The question for this entry: at which biaxial strain in the (110) plane does the Fermi velocity of NiSi2 (fluorite) reach 7.007 ×10⁵ m/s, within 0.020 ×10⁵ m/s? We answer it with optPBE-vdW calculations in VASP. Only 0, +0.75, +1.5 and +2.25 % are available as settings for a run.

Our first setting is 0 %. It gives 7.112 ×10⁵ m/s. With the first run at an end of the range and its value too high, there is just one side left to search. Next in line is +1.5 %, giving 6.869 ×10⁵ m/s. A straight line through the last two runs reaches the target at about +0.65 %. The nearest setting we can use is +0.75 %, and it gives 7.010 ×10⁵ m/s. That meets the target of 7.007 ×10⁵ m/s within the tolerance, so no further runs are needed.